Using GPAW with HSE06@PBE, we calculate the band gap of 14 crystals of space group I-4 that contain sulfur one at a time, until one reaches 3.24 eV within 0.06 eV. The crystal structures used here had been relaxed beforehand with r2SCAN. Below, the candidates are listed with their mean atomic mass, which we know beforehand.

```
candidate  mean atomic mass (u)
MgHg4S5                    98.7
SiGeS4                     38.2
InPS4                      45.7
In2HgS4                    79.8
In2CdS4                    67.2
Ga2CdS4                    54.3
Na2SrSiS4                  36.2
Al2CdS4                    42.1
AlGaCdS4                   48.2
ZnIn2S4                    60.5
Al2HgS4                    54.7
Ga2HgS4                    66.9
ZnGa2S4                    47.6
MgZn4S5                    44.6
```

Earlier results for crystals of space group I-4 that contain sulfur show that those with a higher mean atomic mass mostly have a smaller band gap. We use this to guide the choice of candidates.

We start the search with MgHg4S5 and obtain 1.11 eV.

Since the value is too low, the next candidate should have a lower mean atomic mass. We take AlGaCdS4, with 48.2 u, which gives 3.48 eV.

From a linear estimate based on the last two runs, the target should lie at a mean atomic mass near 53.3 u. The closest candidate left is Ga2CdS4, with 54.3 u. Its result is 3.22 eV.

This crystal is the one we were looking for, so the search ends here.